Which biaxial strain in the (100) plane gives Sb2Se3 (Pnma) a volume per atom of 28.45 Å³, within 0.03 Å³? Runs with rVV10 in the unnamed code are used to find it. Runs are available only at -3, -2, -1 and 0 %.

The first run, at 0 %, gives 28.85 Å³. So far the result is too high. Because stretching a crystal usually gives it more volume, the search moved to -2 %. That run gave 28.45 Å³. This value lies close enough to the target of 28.45 Å³. The search is complete.